**A target minimum direct gap among crystals that contain magnesium**

Here the task is to find, among 11 crystals that contain magnesium, a crystal whose minimum direct gap is 0.977 eV, with a tolerance of 0.100 eV. Each candidate is calculated separately with PBEsol, running Quantum ESPRESSO.

For each candidate the formation energy is already available from earlier calculations. I list them here.

| candidate | structure | formation energy (eV/atom) |
|---|---|---|
| MgCd3O4 | Pm | -1.4071 |
| BaNa2MgP2O8 | P-3m1 | -2.6469 |
| MgS | rock salt | -1.4974 |
| Mg2ZnO3 | P-3m1 | -2.3127 |
| MgSn4O5 | P6_3mc | -1.2832 |
| MgZn4O5 | P6_3mc | -1.7118 |
| Mg5TeSe4 | I-4m2 | -1.1224 |
| MgSc2In2CdO8 | Pm | -2.2954 |
| Mg3ZnS4 | R-3m | -1.2534 |
| MgZnCd2Se4 | P3m1 | -0.7285 |
| La2MgHfO6 | R-3 | -3.4107 |

For crystals that contain magnesium, I know from earlier results that the minimum direct gap mostly falls as the formation energy rises. Where I need a smaller minimum direct gap, I pick a candidate whose formation energy is higher. To begin, I calculate MgSn4O5 and obtain a minimum direct gap of 0.788 eV. The result is too low. The next candidate should have a lower formation energy, so I take MgCd3O4, with -1.4071 eV/atom, and obtain 0.245 eV. The rule of thumb does not hold for MgCd3O4, whose result moved away from the target. Evidently the formation energy is not everything. The search goes on. Since the value lies below the target, I choose a crystal with a lower formation energy. This is MgZn4O5 (-1.7118 eV/atom), which gives 1.033 eV. That meets the target 0.977 eV within the tolerance, so the search ends with this crystal.